The question is which of 13 crystals of space group C2 has a shear modulus of 14.75 GPa, within 3.00 GPa. The shear modulus is calculated for one candidate at a time with PET-OMat-S in UPET.

Values of volume per atom, known for each candidate from previous calculations, are summarised in the following table.

```
candidate      volume per atom (Å³)
KMnP2S7                       24.87
Zn4Te2SeS                     25.59
Cd2Ge2Bi2AsP                  30.03
Fe5Ni3                        11.36
TaWSi2Ge2                     15.10
Cd4P6ICl                      24.12
BeCu2GeTe2Se2                 23.43
W2MoSi4Ge2                    14.19
Al2Ga3In3P8                   22.78
Hf3Ge3N8                      12.77
V3Al3Bi2Sb                    18.06
MgIn2Se2S2                    27.96
Si3Ge5Pb2                     25.72
```

The candidates were chosen with the help of a trend seen in earlier results for crystals of space group C2: where the volume per atom is larger, the shear modulus is mostly lower.

The search is started with Fe5Ni3. Its shear modulus is found to be 53.50 GPa. The value lies above the target, and a candidate with a larger volume per atom is taken: TaWSi2Ge2 (15.10 Å³), which gives 96.48 GPa. For TaWSi2Ge2, the value moved away from the target, contrary to the rule of thumb. The volume per atom is therefore not the only factor, and the search goes on. Since the value is too high, a larger volume per atom is looked for. Cd2Ge2Bi2AsP (30.03 Å³) is chosen and gives 16.45 GPa. Since the result lies within the tolerance of the target, the search among the crystals is ended here, after three runs.